At which pressure does the density of CuAsBr4 (C2/m) reach 4.773 g/cm³, within 0.020 g/cm³? I answer this with PBE+D3 calculations in CP2K 2026.2. Only the settings 0, 0.5, 1 and 1.5 GPa can be calculated here.

At 1.5 GPa, the first result is 5.076 g/cm³. So far the result is too high, and pressure raises the density. I therefore tried 1 GPa next and got 4.991 g/cm³. A linear estimate from the last two runs puts the target near -0.28 GPa, so I run at 0 GPa, the closest available setting. It gives 4.774 g/cm³. This is within the tolerance, so I stopped after three runs.